We want to find the thickness of a film with (101) faces at which ZrO2 (P4_2/nmc) has a minimum direct gap of 3.791 eV, to within 0.008 eV. The calculations are done with LDA in SIESTA 5.4.2. We took the crystal structures from an earlier relaxation with r2SCAN. Keep in mind that calculations are possible at 5.9, 8.8, 11.8 and 14.7 Å and at no other settings.

At 14.7 Å, the first calculation gives 3.631 eV. We started at the edge of the range of settings, and the value obtained there falls short of the target. This leaves only one side open. The second step therefore takes 8.8 Å, and the calculation returns 3.669 eV. Right direction, not far enough. A run at 5.9 Å gives 3.792 eV. With this, the target of 3.791 eV is met within the tolerance, and the search stops.

For reference, all runs are collected in the following table in the order they were carried out.

| thickness (Å) | minimum direct gap (eV) |
|---|---|
| 14.7 | 3.631 |
| 8.8 | 3.669 |
| 5.9 | 3.792 |